## Picking one of the crystals that contain gold by its maximum zone-centre phonon frequency without LO shift

The target was a maximum zone-centre phonon frequency without LO shift of 120.4 cm⁻¹, within 7.0 cm⁻¹, and the candidates were 14 crystals that contain gold. I calculated them one at a time with MACE-MPA-0 in MACE 0.3.16.

Earlier calculations had given the mean nearest-neighbour distance for every candidate, listed below.

\begin{tabular}{lr}
\hline
candidate & mean nearest-neighbour distance (Å) \\
\hline
NbAu (P4/mmm) & 2.8380 \\
LiLaAu4Ge4 (P4mm) & 2.6913 \\
InAuPd2Sn (P3m1) & 2.7283 \\
AgAuSn6Bi2 (C2) & 2.9378 \\
AlAuSeO (P4/nmm) & 2.2610 \\
AgAuHg2 (Heusler) & 2.9760 \\
CoNi2AuGe4 (Pm) & 2.3921 \\
Sc2GaAuGe2 (Pmm2) & 2.6724 \\
Hf3Ti3Al2Au (Amm2) & 2.7679 \\
CuAg3Au8 (C222) & 2.7228 \\
TiAu2 (I4/mmm) & 2.8226 \\
Zr2CoAuSn2 (R3m) & 2.6339 \\
La2AgAu4Sn (R-3m) & 3.0833 \\
In2Ni3Au (P6/mmm) & 2.6275 \\
\hline
\end{tabular}

For crystals that contain gold, a larger mean nearest-neighbour distance had mostly gone with a lower maximum zone-centre phonon frequency without LO shift in earlier results. I chose candidates with that in mind.

I started with CoNi2AuGe4, which gave 252.1 cm⁻¹.

Since the value was too high, I went for Sc2GaAuGe2, with a larger mean nearest-neighbour distance of 2.6724 Å. It came out at 226.9 cm⁻¹.

The result was above the target, so the next candidate needed a larger mean nearest-neighbour distance. I chose AgAuSn6Bi2 (2.9378 Å), which gave 117.7 cm⁻¹.

That matched the target of 120.4 cm⁻¹ within the tolerance, which made this crystal the answer.